We have 14 crystals that contain mercury. We want one with a shear modulus of 21 GPa, give or take 1 GPa. Each candidate is calculated in turn with Stillinger-Weber in LAMMPS 22 Jul 2025.

For each candidate, earlier calculations provide the mean nearest-neighbour distance. These values are collected below.

```
candidate     structure  mean nearest-neighbour distance (Å)
Zn2CdHgS4         P-42m                                2.402
Hg5TeSe4           Imm2                                2.650
ZnCdHg2Te4        P-42m                                2.715
Zn2Cd9HgS12          Cm                                2.460
CdHg4S5            Imm2                                2.533
Hg7Te5Se2            Cm                                2.715
Zn2Hg6Te6SeS        R3m                                2.588
Cd2HgSeS2            Cm                                2.544
Zn2CdHg2Te5          Cm                                2.705
Hg2SeS             P3m1                                2.561
Zn3Hg3Se5S         P3m1                                2.495
Zn7HgTe2Se6        Amm2                                2.495
Zn5Hg3SeS7         P3m1                                2.387
Hg2SeS           Pmn2_1                                2.561
```

For crystals that contain mercury, mean nearest-neighbour distance and shear modulus tend to move in opposite directions. A larger mean nearest-neighbour distance mostly means a lower shear modulus. This trend steers the search. The search begins with Zn2CdHg2Te5, which gives 18 GPa. Below the target, so we move to a smaller mean nearest-neighbour distance. Hg5TeSe4 (2.650 Å) yields 18 GPa. We are below the target. We pick a crystal with a smaller mean nearest-neighbour distance. That is Zn2Hg6Te6SeS, with 2.588 Å, and it gives 17 GPa. The rule of thumb does not hold for Zn2Hg6Te6SeS. Its result moved away from the target. Clearly, the mean nearest-neighbour distance is not the only factor. We are below the target. We pick a crystal with a smaller mean nearest-neighbour distance. That is CdHg4S5, with 2.533 Å, and it gives 27 GPa. Above the target, so we move to a larger mean nearest-neighbour distance. Hg2SeS (P3m1) (2.561 Å) yields 21 GPa. That crystal meets the target of 21 GPa. The search ends after five runs.